Goal: find, among 14 films that contain indium, a crystal with a surface energy of 1.037 J/m², within 0.030 J/m². We run SevenNet-0 in SevenNet on one candidate at a time. Earlier calculations give us the mean nearest-neighbour distance for each candidate, listed here:

| candidate | crystal structure | film | mean nearest-neighbour distance (Å) |
|---|---|---|---|
| ScZnInO4(11-20) | R3m | 6.8 Å | 1.9986 |
| La2ScInO6(010) | P2_1/c | 8.6 Å | 2.1544 |
| GaInN2(010) | Pmc2_1 | 17.5 Å | 2.0078 |
| In4Au(110) | Ccce | 5.7 Å | 2.8243 |
| GaInSbP(11-20) | P3m1 | 6.3 Å | 2.5220 |
| YScInN3(110) | I4mm | 7.1 Å | 2.2723 |
| Ga3In2Sb5(11-20) | R3m | 4.4 Å | 2.6942 |
| In5AsP2N2(100) | I-4m2 | 7.9 Å | 2.3243 |
| Al2GaIn2P5(11-20) | R3m | 4.0 Å | 2.3625 |
| InCuO2(10-10) | R-3m | 5.8 Å | 1.8851 |
| ScInN2(010) | Pmmn | 4.6 Å | 2.2004 |
| MnAlInCu(110) | P4mm | 8.4 Å | 2.5846 |
| InBi(110) | zinc blende | 14.5 Å | 2.9227 |
| In2NiAgPd(11-20) | P3m1 | 4.4 Å | 2.6957 |

Here's a helpful pattern: among films that contain indium, the mean nearest-neighbour distance and the surface energy tend to move in opposite directions. A larger mean nearest-neighbour distance mostly means a lower surface energy.

Starting with ScInN2(010), the result is 0.714 J/m².

Since the result is below the target, we pick ScZnInO4(11-20) with its smaller mean nearest-neighbour distance of 1.9986 Å. That gives 0.952 J/m².

A linear estimate from the last two runs points to a mean nearest-neighbour distance of around 1.9265 Å. So next is InCuO2(10-10), at 1.8851 Å, and the result is 1.051 J/m².

So the search stops here: this crystal is the one, found after three runs.